Screening crystals of space group Cm for a target minimum direct gap

The aim was to identify, among 8 crystals of space group Cm, a crystal whose minimum direct gap is 3.37 eV to within 0.10 eV, with each candidate calculated in turn by PBE in CP2K 2026.2.

Table entries below give the formation energy of each candidate as known from earlier calculations.

\begin{tabular}{lr}
\hline
candidate & formation energy (eV/atom) \\
\hline
Si5Ge6Sn & 0.054 \\
In4TeSe2S & -0.407 \\
Al3GaO6 & -2.549 \\
Zr4SN4O & -1.880 \\
SiGe2SnS5 & -0.269 \\
ScGaN2 & -1.038 \\
Sc2TiSiO7 & -3.212 \\
Sc2InBN4 & -0.824 \\
\hline
\end{tabular}

For crystals of space group Cm, earlier results indicate that the minimum direct gap is mostly smaller where the formation energy is higher. We use this to guide the choice.

The first candidate is In4TeSe2S, with a calculated minimum direct gap of 0.53 eV.

Being too low, this led us to a candidate with a lower formation energy, namely Al3GaO6 (-2.549 eV/atom), for which the calculation gives 3.10 eV.

Since the result falls short of the target, we moved to a lower formation energy and calculated Sc2TiSiO7 (-3.212 eV/atom), obtaining 4.04 eV.

The search therefore concludes without finding a suitable crystal. According to the guiding rule and the values obtained so far, the formation energy of the wanted crystal should lie between -3.212 eV/atom and -2.549 eV/atom, but every untried candidate lies outside this window. The nearest value, 3.10 eV, was found for Al3GaO6.